Screening crystals of space group P3m1 that contain carbon by bulk modulus

Among 13 crystals of space group P3m1 that contain carbon, one with a bulk modulus of 147 GPa is sought, within 7 GPa. The candidates are calculated one by one with PET-MAD-S 1.6 in UPET.

The table below lists the volume per atom of each candidate. These values come from earlier calculations.

| candidate | volume per atom (Å³) |
|---|---|
| Hf2WCN2 | 11.39 |
| Si9Ge2C | 19.03 |
| Ti3Mo3C2N4 | 10.13 |
| HfTi4NbC6 | 10.78 |
| Si2GeSnC2 | 15.43 |
| Hf3Mo3C2N4 | 11.24 |
| ScTaInC | 16.70 |
| TaSiC2 | 12.25 |
| Zr2HfCN2 | 12.30 |
| Hf2TaSi3C6 | 12.79 |
| Zr3Mo3C2N4 | 11.51 |
| Si5C | 16.66 |
| Nb2VCN2 | 10.36 |

For crystals of space group P3m1 that contain carbon, earlier data link volume per atom and bulk modulus in opposite directions. A larger volume per atom mostly comes with a lower bulk modulus. The search follows this link.

The first crystal tried is Nb2VCN2, with a bulk modulus of 266 GPa. The result is above the target. The next candidate should have a larger volume per atom. That is Si2GeSnC2, at 15.43 Å³, which gives 124 GPa. The result is below the target. The next candidate should have a smaller volume per atom. That is Hf2TaSi3C6, at 12.79 Å³, which gives 186 GPa. The search stops with no crystal found. To fit, a crystal would need a volume per atom of at least 12.79 Å³ and at most 15.43 Å³. This follows from the results of three runs and from the rule used to pick candidates. No remaining candidate has such a volume per atom. The nearest value came from Si2GeSnC2, which has 124 GPa.